Biaxial strain in the (0001) plane required for a specified net spin moment per atom in Fe3Co4Ni2Si3 (P-3m1)

Target: a net spin moment per atom of 1.085 μB for Fe3Co4Ni2Si3 (P-3m1), tolerance 0.005 μB. Variable: biaxial strain in the (0001) plane. Calculations: PBE in the unnamed code. Only the settings -2, -1, 0, +1 and +2 % can be run.

The first run, at +1 %, gives 1.157 μB. The result is above the target. A second run at -1 % is needed to see which way to go, and it gives 1.095 μB.

The last step went in the right direction but not far enough. The next run is at -2 %, further on. It gives 1.082 μB. The result meets the target of 1.085 μB within tolerance. The search ends after three runs.